Searching among crystals of three elements for a given isotopically pure lattice thermal conductivity at 300 K

Which of the 13 crystals of three elements has an isotopically pure lattice thermal conductivity at 300 K of 13.64 W/(m K), within 2.00 W/(m K)? We calculate the isotopically pure lattice thermal conductivity at 300 K of one candidate after another with PBEsol in the unnamed plane-wave code. What we know beforehand is the mean atomic mass of every candidate, listed here:

| candidate | structure | mean atomic mass (u) |
|---|---|---|
| GaIn3P4 | Pmm2 | 67 |
| MgHfO3 | R3c | 50 |
| HfSn3O8 | Cmmm | 55 |
| Ga7InN8 | P3m1 | 45 |
| LaLuO3 | P-6m2 | 72 |
| HfSn3O8 | C2/m | 55 |
| ZnCd5Te6 | P3m1 | 116 |
| Si3GeO8 | Pmmm | 24 |
| Cd2SeS | I-42d | 84 |
| GeSn3O8 | Pmmm | 46 |
| In3Sb2As | Imm2 | 110 |
| AlIn3P4 | P3m1 | 62 |
| Sc2InN3 | C2/c | 41 |

For crystals of three elements, earlier results indicate that the mean atomic mass and the isotopically pure lattice thermal conductivity at 300 K mostly move in opposite directions, with a higher mean atomic mass going with a lower isotopically pure lattice thermal conductivity at 300 K. We let this guide the search.

Beginning with Cd2SeS, we find an isotopically pure lattice thermal conductivity at 300 K of 9.37 W/(m K). The result is too low, so we pick LaLuO3, which has a lower mean atomic mass of 72 u. Its calculation gives 11.12 W/(m K). The value is too low. A lower mean atomic mass should help, so we take GaIn3P4, whose mean atomic mass is 67 u, and obtain 37.30 W/(m K). After three runs, the search stops without finding the crystal it was meant to find. The rule behind the search and the values obtained so far place the wanted mean atomic mass between 67 u and 72 u, but no remaining candidate has a mean atomic mass in that range. Of the crystals computed, LaLuO3 came closest, with 11.12 W/(m K).